The question addressed was at which share of Sb replaced by P the Young's modulus of AlGa5Sb6 (Cm) attains 79.5 GPa, within 2.0 GPa. It was answered by PET-MAD-S 1.6 calculations performed with UPET. Only the settings 0, 16.7, 50 and 83.3 % can be used for the runs.

A first calculation was made at 0 %, yielding 69.8 GPa.

A value below the target was obtained in the first run, which used a setting at one end of the range. The search is therefore continued on the one remaining side, with 16.7 %. The result is 78.2 GPa.

The tolerance is met, and the search is concluded with two runs in total.